The question is at which thickness of a film with (11-20) faces the band gap of SrCdSnH2 (P3m1) reaches 0.33 eV, within 0.02 eV. Calculations with PBEsol in the unnamed plane-wave code answer it. Calculations are available only at 7.1, 9.5, 11.9 and 14.2 Å.

Starting at 9.5 Å, the result is 0.51 eV. This is too high, and a single run does not show which way to go, so a second run is made at 14.2 Å. It gives 0.24 eV. The results at 9.5 Å and 14.2 Å bracket the target. A run at 11.9 Å, between the two, gives 0.32 eV. This is close enough to the target, and three runs suffice.